Screening of crystals that contain chromium by maximum atomic spin moment

Which of 11 crystals that contain chromium has a maximum atomic spin moment of 2.256 μB, within 0.090 μB? The maximum atomic spin moment is calculated for one candidate at a time, with PBEsol in GPAW.

For each candidate, the volume per atom is already known from earlier calculations. The values are:

<table>
<tr><th>candidate</th><th>structure</th><th>volume per atom (Å³)</th></tr>
<tr><td>CrPtTe4</td><td>P-3m1</td><td>24.464</td></tr>
<tr><td>CrNi5</td><td>Cmmm</td><td>10.503</td></tr>
<tr><td>CrPtSb2</td><td>P-3m1</td><td>20.076</td></tr>
<tr><td>MnCr3Si4</td><td>R3</td><td>11.723</td></tr>
<tr><td>Cs2CrCl4</td><td>I4/mmm</td><td>29.724</td></tr>
<tr><td>ZnCr4CuSe8</td><td>F-43m</td><td>19.626</td></tr>
<tr><td>MnCrTe2</td><td>Pmma</td><td>21.010</td></tr>
<tr><td>Ti2NbVCr2N6</td><td>P3m1</td><td>9.122</td></tr>
<tr><td>CrCuSnS4</td><td>Imma</td><td>18.311</td></tr>
<tr><td>Ti4Ta2CrAlC4</td><td>P-3m1</td><td>12.471</td></tr>
<tr><td>BaCrTeS</td><td>Pmm2</td><td>27.776</td></tr>
</table>

Guide for this search: among crystals that contain chromium, those with a larger volume per atom mostly have a larger maximum atomic spin moment. This comes from earlier results.

The first candidate is CrCuSnS4. Its maximum atomic spin moment comes out as 2.510 μB. The value is too high, so the search moves to a smaller volume per atom. Ti4Ta2CrAlC4 has 12.471 Å³, and its result is 2.296 μB. This is the crystal that was looked for. The search ends here.